Which share of Rb replaced by K gives RbTiPBr2 (P-6m2) a lattice parameter a of 4.2517 Å within 0.0006 Å? Runs with SevenNet-l3i5 in SevenNet answer this. Only the settings 0, 33.3, 66.7 and 100 % are available for runs.

First run at 33.3 % gives 4.2505 Å. Too low, direction unknown from one run. Second run at 66.7 % gives 4.2443 Å. That step moved away from the target. At 0 %, on the other side, the result is 4.2537 Å. Between 0 % and 33.3 % the result passes 4.2517 Å, but neither setting is close enough. Best available: 33.3 %, 4.2505 Å. Estimated crossing by linear interpolation: about 21 %.